To find the strain along [1-100] under uniaxial stress that brings the uniaxial stress of W2Se3S (P3m1) to 0.630 GPa within 0.100 GPa, runs with SevenNet-l3i5+D3(BJ) in SevenNet are made at several settings. Runs could be performed at -1, -0.5, +0.5 and +1 % and at no other settings.

At -1 %, the first run yields -1.292 GPa. The value so far was too low. Since more stretching needs more tensile stress, the next run moved to +0.5 %, which gave 0.632 GPa. The result falls within the tolerance, which concluded the search. Interpolating between the runs places the exact value of 0.630 GPa at about +0.498 %.